This entry seeks the pressure at which RbCl (rock salt) has a minimum direct gap of 4.86 eV. A deviation of 0.02 eV is accepted. The runs use PBEsol in FLEUR MaX-R8.1. The crystal structures had been relaxed beforehand with r2SCAN. Only the settings 0, 0.5, 1 and 1.5 GPa are available for runs.

A first calculation at 0 GPa yields 4.81 eV.

The opening run used the extreme setting at one end. Its value lay below the target. The remaining candidates all lie on one side of it. Of these, 0.5 GPa comes next. It yields 4.89 eV. The settings 0 GPa and 0.5 GPa are neighbours among those available. The target of 4.86 eV lies between their results. Neither result is within the tolerance. The closer of the two is 0.5 GPa, with 4.89 eV. A straight line between the two results reaches the target at about 0.31 GPa.